Using the unnamed code with r2SCAN+D3(BJ), we screen 11 crystals of three elements one by one for a maximum zone-centre phonon frequency without LO shift of 818 cm⁻¹ within 20 cm⁻¹. Previously calculated volumes per atom of the candidates are given below.

```
candidate  structure  volume per atom (Å³)
Lu2Zr2O7       Fd-3m                12.670
Hg3SeS2         Imm2                26.727
PaBr3O          C2/m                29.125
MgSb2O6         C2/m                12.171
MgZn3S4         P3m1                20.013
GaCuO2      P6_3/mmc                10.771
Al2Cd2Se5      P-3m1                24.263
ZrHf2S6        P-3m1                22.477
Sb4TeSe5          Cm                28.119
LiWO3           R-3c                10.297
Nb3VC2          P3m1                13.160
```

Among crystals of three elements, a larger volume per atom has mostly gone with a lower maximum zone-centre phonon frequency without LO shift in earlier results, and this guides the search.

First, Hg3SeS2 is calculated: 276 cm⁻¹. The value is too low. LiWO3, with a smaller volume per atom (10.297 Å³), gives 831 cm⁻¹. The search stops here: this is the crystal sought.